# Search among crystals that contain sulfur for a target band gap

Which of 15 crystals that contain sulfur has a band gap of 0.939 eV, within 0.050 eV? The band gap is calculated with revPBE+D3(BJ) in GPAW, one candidate at a time. Structures were relaxed beforehand with PBE+D3(BJ).

For all candidates the mean atomic mass is known and listed below.

| candidate | structure | mean atomic mass (u) |
|---|---|---|
| GaInS2 | R3m | 62 |
| BiSb2S3 | P3m1 | 91 |
| Sn2TeS3 | P2_1/m | 77 |
| InS | P6_3/mmc | 73 |
| GeSnSe3S | Cm | 77 |
| BiSBr | Pnma | 107 |
| Ga2In2SeS3 | P3m1 | 68 |
| SnSeS | C2/m | 77 |
| Sb2TeSeS | R3m | 96 |
| AlInS3 | Cm | 48 |
| InS | R3m | 73 |
| Bi3Sb3Te6SeS2 | Cm | 127 |
| Sn2SeS3 | P2_1/m | 69 |
| BiSbTe2S | R3m | 124 |
| Sb4SeS5 | Cm | 73 |

For crystals that contain sulfur, earlier results link a higher mean atomic mass to a smaller band gap in most cases. The choice follows this rule.

The search starts with Bi3Sb3Te6SeS2, which gives 0.151 eV. The value lies below the target, so Sb2TeSeS is chosen for its lower mean atomic mass, 96 u. It yields 0.543 eV. The result lies below the target, so Sn2TeS3 is tried next, as its mean atomic mass is lower (77 u). It gives 0.000 eV. Against the rule of thumb, Sn2TeS3 moved the result away from the target. The mean atomic mass does not decide alone. As that fell short of the target, AlInS3 followed, a crystal with a lower mean atomic mass (48 u), and it gave 1.202 eV. Following a linear estimate, the target should lie at a mean atomic mass of about 54 u. No remaining crystal is closer to this than GaInS2, at 62 u. Its result is 1.006 eV. The last two results, joined by a straight line, suggest a mean atomic mass of about 67 u. The nearest candidate still available is Ga2In2SeS3 at 68 u. It gives 0.944 eV. That is close enough to the target, and this crystal is the one looked for.